For Sc4Al3InN8 (P2/m), we looked for the share of Al replaced by Ga at which the volume per atom was 10.677 Å³, give or take 0.030 Å³. We ran PBEsol in the unnamed code at one setting after another. We could only run calculations at 0, 33.3, 66.7 and 100 %, so we limited the search to these settings.

Our first run was at 0 %. It gave 10.368 Å³. We had started at one end of the range, and the result there was already too low. Because no setting lay further out on that side, the search could only continue in the other direction. The next run used 66.7 % and returned 10.685 Å³. This was within the tolerance, so the search stopped here. Between the runs, an interpolation gave about 65.0 % as the setting for exactly 10.677 Å³.